Target: a mean nearest-neighbour distance of 2.432 Å for VCl2 (C2/m), tolerance 0.001 Å. Variable: biaxial strain in the (001) plane. Calculations: PBE+D3(BJ) in VASP 6.6.1. The set of permitted settings is -3, -2, -1 and 0 %. Runs outside this set are not possible.

The first run, at 0 %, gives 2.447 Å.

Status: too high. Because stretching a crystal usually moves its atoms apart, the search moves to -2 %, which yields 2.436 Å.

Drawing a straight line through the last two points puts the target near -2.7 %. The run at -3 %, the closest available setting, gives 2.430 Å.

The results for the adjacent settings -3 % and -2 % enclose 2.432 Å, yet each lies outside the tolerance. The closest result belongs to -3 % and amounts to 2.430 Å. Joining the two results by a straight line gives an estimate of about -2.7 % for the target.